## Finding the biaxial strain in the (001) plane that gives WMo3O12 (Pm) a chosen minimum direct gap

Goal: a minimum direct gap of 2.333 eV for WMo3O12 (Pm), within 0.020 eV, by choosing the biaxial strain in the (001) plane. Method: PBEsol, run in CP2K. The atomic positions and cells had already been relaxed with rev-vdW-DF2. Only the settings -1, 0, +1 and +2 % are open to us.

The first run, at 0 %, gives 2.179 eV. This value is too low. One run does not show which way to go. So a second run is made at +1 %, and it gives 2.325 eV. This meets the target within the tolerance. The search took two runs.